Finding the shear strain between [100] and [001] at which TaCo3Ru3Mo (P-4m2) reaches a target mean nearest-neighbour distance

Target: a mean nearest-neighbour distance of 2.641 Å ± 0.002 Å for TaCo3Ru3Mo (P-4m2). Runs with PET-OMat-S in UPET 0.3.1 vary the shear strain between [100] and [001] until the target is met. Runs are possible only at 0, +0.75, +1.5 and +2.25 %.

Starting at 0 %, the calculation returns 2.653 Å. The opening run takes an extreme setting. Its value comes out too high, so only the settings on one side stay in play. Next is +1.5 %, which gives 2.630 Å.

The linear estimate from the last two runs is about +0.78 %. We run at +0.75 %, the closest available setting, and get 2.641 Å. The result is close enough to the target of 2.641 Å. The search stops here.